The question for BeO (wurtzite) is at which strain along [0001] under uniaxial stress its mean nearest-neighbour distance reaches 1.6354 Å, within 0.0020 Å. We answer it with PET-OMat-S+D3(BJ) calculations in UPET. Runs exist for -3.6, -2.4, -1.2 and 0 % and for no other settings, so the question has to be answered on this grid.

We start at 0 % and obtain 1.6465 Å. Our current result is too high. We know from physics that stretching a crystal usually moves its atoms apart. This points to −2.4 % as the next setting, and the calculation gives 1.6289 Å.

A straight line through the last two runs reaches the target at about −1.5 %. The nearest setting available is −1.2 %, which gives 1.6399 Å. The settings −2.4 % and −1.2 % are neighbours in the available range, and the target of 1.6354 Å lies between their results, yet neither result falls within the tolerance. The closer of the two is −1.2 %, with 1.6399 Å. A straight line between the two results reaches the target at about −1.7 %.